## Locating the pressure that gives Cs2IF (R-3m) a chosen maximum zone-centre phonon frequency without LO shift

Calculations with PBE, run in VASP, are used to find the pressure at which Cs2IF (R-3m) has a maximum zone-centre phonon frequency without LO shift of 175.41 cm⁻¹ to within 3.00 cm⁻¹. Only the following settings can be calculated: 0, 1.5, 3, 4.5 and 6 GPa.

The search starts at 0 GPa, which gives 128.35 cm⁻¹. Too low at the first, end-of-range setting. That leaves settings on one side only. The next, 1.5 GPa, gives 147.32 cm⁻¹. The last step helped but did not reach the target. The next run, at 4.5 GPa, gives 174.84 cm⁻¹. This is within the tolerance, so the search ends.